# A screen of films with (10-10) faces by surface energy

In this part we want to find which of 12 films with (10-10) faces has a surface energy of 1.256 J/m², within 0.050 J/m². The surface energy is calculated for one candidate at a time with MACE-MPA-0+D3(BJ) in MACE. From earlier calculations we already know the mean nearest-neighbour distance for every candidate. These values are shown here:

```
candidate	crystal structure	film	mean nearest-neighbour distance (Å)
AlIn5N6(10-10)	P31m	15.6 Å	2.043
Si3Ge6SnPb2(10-10)	P31m	6.2 Å	2.467
Al3GaIn2N6(10-10)	P31m	14.8 Å	1.918
LaCuO2(10-10)	R-3m	7.8 Å	1.900
ScAl2Ga3N6(10-10)	P31m	9.7 Å	1.884
MgZn5O6(10-10)	P31m	9.7 Å	1.948
CdO(10-10)	wurtzite	12.6 Å	2.171
CaMgO2(10-10)	R-3m	3.7 Å	2.096
CdTe(10-10)	wurtzite	4.0 Å	2.786
AlInCu2O4(10-10)	P-3m1	13.3 Å	1.898
InCuO2(10-10)	R-3m	5.7 Å	1.891
GaSb(10-10)	wurtzite	7.6 Å	2.622
```

To pick candidates, we used a trend from earlier results for films with (10-10) faces. There, a larger mean nearest-neighbour distance mostly comes with a lower surface energy. First we calculated InCuO2(10-10): 1.403 J/m². This is too high, so next we tried a crystal with a larger mean nearest-neighbour distance: MgZn5O6(10-10), whose mean nearest-neighbour distance is 1.948 Å. It gives 1.250 J/m². That is close enough, so this is the one.